Which of 12 crystals of space group C2 has a Debye temperature of 141.3 K, within 20.0 K? The Debye temperature is calculated with MACE-MPA-0 in MACE 0.3.16, one candidate at a time. For each candidate the mean nearest-neighbour distance is already known from earlier calculations:

| candidate | mean nearest-neighbour distance (Å) |
|---|---|
| LuScGe2O7 | 1.8356 |
| MgCdSi4Sn2O12 | 1.7603 |
| Hf3Si3N8 | 1.8039 |
| K6TaNbSe16 | 2.6335 |
| Si3Ge5Sn2C10 | 1.9837 |
| Si3Se2O4 | 1.7774 |
| Cu4PdSn | 2.6611 |
| Cu2GePbSe2S2 | 2.3938 |
| CsRbTl2Bi4O8 | 2.2868 |
| LuSc5Ta2O14 | 2.0333 |
| TaNb3Ga4O16 | 1.9502 |
| MgZn2CdO4 | 2.0074 |

Earlier results for crystals of space group C2 show that those with a larger mean nearest-neighbour distance mostly have a lower Debye temperature. This guides the choice.

The first candidate is MgZn2CdO4, with a Debye temperature of 326.1 K. Too high. A larger mean nearest-neighbour distance should help, so the next candidate is Cu2GePbSe2S2, with a mean nearest-neighbour distance of 2.3938 Å. It gives 155.9 K. No further crystals need to be checked, since this one is within the tolerance of the target.